To find which of 9 crystals of two elements has a minimum direct gap of 6.112 eV within 0.060 eV, we run sX-LDA calculations in VASP, one candidate at a time.

For reference, the following table lists the volume per atom of each candidate, taken from earlier calculations.

```
candidate,structure,volume per atom (Å³)
InS,P6_3/mmc,25.62
GaS,P6_3/mmc,21.18
AlS,P6_3/mmc,21.05
Y2O3,P-3m1,12.79
PtS2,P6_3mc,18.49
SnS2,P6_3mc,22.36
SnS2,CdI2 type,22.39
Y2Se3,P-3m1,25.50
CdTe,wurtzite,33.93
```

The choice is guided by earlier results for crystals of two elements: those whose volume per atom is larger mostly have a minimum direct gap that is smaller.

The first candidate is InS, with a minimum direct gap of 1.134 eV. Since the result is below the target, the next candidate should have a smaller volume per atom. We pick Y2O3 (12.79 Å³), which gives 6.148 eV. So this crystal is the one sought, found in two runs.